Searching crystals that contain aluminium for a target bulk modulus

We look for a crystal among 14 crystals that contain aluminium whose bulk modulus is 58 GPa, to within 6 GPa. Each candidate is calculated separately with PBE, using Quantum ESPRESSO. For each candidate, the mean nearest-neighbour distance is known from previous calculations, as listed here.

```
candidate     structure  mean nearest-neighbour distance (Å)
AlInP2              R3m                                2.426
AlIn             P4/mmm                                3.116
Al2SbAs           P-4m2                                2.559
AlGa2As2P          Imm2                                2.423
Al2GaInN4            Pm                                1.937
AlIn3Sb4          P-43m                                2.777
Al5GaN6            P31m                                1.908
Ca2NbAlO6        P4/mmm                                2.054
AlAg             P4/mmm                                2.837
AlP            wurtzite                                2.382
Al2NiRu          P4/mmm                                2.560
AlGaIn2As2P2       Pmm2                                2.478
Al2B3PN4           Imm2                                1.761
GaAlSb2           P-4m2                                2.691
```

Among crystals that contain aluminium, a larger mean nearest-neighbour distance mostly goes with a lower bulk modulus, as earlier results show. We use this to choose which candidate to calculate. The first calculation, for AlP, gives 82 GPa. That is too high, so a crystal with a larger mean nearest-neighbour distance is next: Al2SbAs, with a mean nearest-neighbour distance of 2.559 Å. It gives 57 GPa. This value matches the target of 58 GPa, so the crystal is the one sought, and we stop here.